The question is which pressure brings the volume per atom of Re (hcp) to 14.53 Å³, within 0.02 Å³. Calculations with r2SCAN in GPAW 26.7.0 answer it. The available settings are 0, 2.5, 5 and 10 GPa. No others can be run.

The search starts at 0 GPa. The result is 14.61 Å³. The value so far is too high. It is known that pressure lowers the volume per atom. This points to 5 GPa. The run there gave 14.43 Å³. The linear estimate from the last two runs is about 2.2 GPa. The closest setting on offer is 2.5 GPa. The result is 14.52 Å³. This is close enough to 14.53 Å³. The search is complete.